Finding the biaxial strain in the (100) plane at which Sc3AlGa2N6 (Cm) reaches a target volume per atom

At what biaxial strain in the (100) plane is the volume per atom of Sc3AlGa2N6 (Cm) 12.87 Å³, to within 0.02 Å³? We find out with PBE calculations in Quantum ESPRESSO. Runs are possible only at -0.8, 0, +0.8 and +1.6 %.

A run at 0 % opens the search with 12.74 Å³.
The current result is too low. It is known that stretching a crystal usually gives it more volume. This points to +1.6 %, which gives 13.01 Å³.
A straight line through the last two runs reaches the target near +0.77 %. The nearest available setting is +0.8 %, which gives 12.87 Å³.
This lies within the tolerance, so the search ends after three runs.